Question: which of 13 crystals of space group P-3m1 reaches a transverse speed of sound of 3.0 km/s, within 0.1 km/s? Candidates are taken one by one and calculated with PET-MAD-S 1.6 in UPET 0.3.1. The table below gives the known mean atomic mass of each candidate.

```
candidate   mean atomic mass (u)
Ca3LaSn2                      83
NaLiV2O4                      24
RbKZrF6                       37
Ge2PbS3                       75
CuAu3Sn4                     141
TaNbC2                        74
Nb3Mo3C2N4                    54
Sn3SeS2                       83
AlGaRh2                       76
Nb4Al2CN                      56
TiAlWC                        68
Ga2Ag9Sn                     102
Cs2TiWI6                     126
```

In previous results for crystals of space group P-3m1, the transverse speed of sound is mostly lower when the mean atomic mass is higher. That trend guides which candidate to try.

The first candidate is Cs2TiWI6, with a transverse speed of sound of 1.4 km/s. The result is too low. We move to a crystal with a lower mean atomic mass, Ca3LaSn2 (83 u), which gives 2.4 km/s. Through the last two results a straight line suggests a mean atomic mass near 57 u. Nb4Al2CN, at 56 u, is the nearest of the remaining candidates and gives 4.2 km/s. A straight line through the last two results puts the target at a mean atomic mass of about 74 u. Of the crystals left, TaNbC2 comes nearest, at 74 u, and gives 3.4 km/s. That is above the target, so the next candidate has a higher mean atomic mass: AlGaRh2, at 76 u. It gives 3.0 km/s. So this crystal meets the target 3.0 km/s, and no further candidates need to be checked.